We look for the share of S replaced by Te that gives CaMg2S3 (P-3m1) a density of 3.196 g/cm³, within 0.100 g/cm³, using PBEsol calculations in the unnamed plane-wave code. The available runs cover 0, 16.7, 50, 83.3 and 100 % and nothing in between.

Starting from 50 %, the calculation gives 3.853 g/cm³. The value is above the target. One point gives no direction, so we try 83.3 % next and get 4.505 g/cm³.

A linear estimate from the last two results points to about 16 %. We run the nearest available setting, 16.7 %, and get 3.159 g/cm³. This lies close enough to the target to end the search.

For reference, the runs appear below in the sequence in which they were made.

```json
[
  {"share replaced (%)": 50, "density (g/cm³)": 3.853},
  {"share replaced (%)": 83.3, "density (g/cm³)": 4.505},
  {"share replaced (%)": 16.7, "density (g/cm³)": 3.159}
]
```